To find the share of As replaced by Sb at which the density of AlGa3In2As6 (Cm) comes to 5.409 g/cm³ within 0.009 g/cm³, we ran PBEsol calculations in VASP. Only the settings 0, 33.3, 50, 83.3 and 100 % were available for the runs.

We started at 50 %, which gave 5.346 g/cm³. Because the value was too low and one run gave no direction, we made a second run at 33.3 %. It came out at 5.286 g/cm³. A straight line through the last two runs reached the target at about 68 %. The nearest available setting was 83.3 %, which gave 5.390 g/cm³. A linear estimate from the last two runs gave about 92 %. At 100 %, the nearest available setting, the result was 5.413 g/cm³. It lay within the tolerance, and the search stopped there.